The mean nearest-neighbour distance of MgSe (rock salt) as a function of share of Mg replaced by Ca

Calculations with SevenNet-0 in SevenNet 0.13.0 serve to find the share of Mg replaced by Ca that brings the mean nearest-neighbour distance of MgSe (rock salt) to 2.759 Å, to within 0.010 Å. Calculations are available only at 0, 25, 50, 75 and 100 %, so the answer must be chosen from these settings.

The first run, at 100 %, gives 2.982 Å. A value above the target at the extreme first setting leaves only the settings on one side. Of these, 50 % comes next and yields 2.869 Å.

A linear estimate places the target at about 1 %. At 0 %, the nearest available setting, the result is 2.756 Å. This agrees with the target of 2.759 Å within the tolerance, so the search ends after three runs.